## Matching a target density within crystals that contain tin

Which of 8 crystals that contain tin has a density of 4.5 g/cm³, within 0.1 g/cm³? Density is calculated one candidate at a time with MACE-MPA-0 in MACE 0.3.16. Mean atomic mass is known for all candidates and listed here:

```
candidate            mean atomic mass (u)
GeSn2Pb2 (R3m)                     144.89
Ta3SnSe6 (P6_3/mcm)                113.54
HfSnS4 (I-4)                        70.91
GeSnPb3C3 (Pm)                     106.12
Si2SnC (I-42d)                      46.72
Si3SnO8 (Immm)                      27.58
ZrSnO3 (P4mm)                       51.59
SiSn (P-3m1)                        73.40
```

In earlier results for crystals that contain tin, the density is mostly higher when the mean atomic mass is higher. This is used to pick candidates.

Start with HfSnS4. Its density is 3.7 g/cm³.

The result is too low, so SiSn follows, its mean atomic mass higher at 73.40 u. Result 4.4 g/cm³.

It is within tolerance, so this is the crystal sought.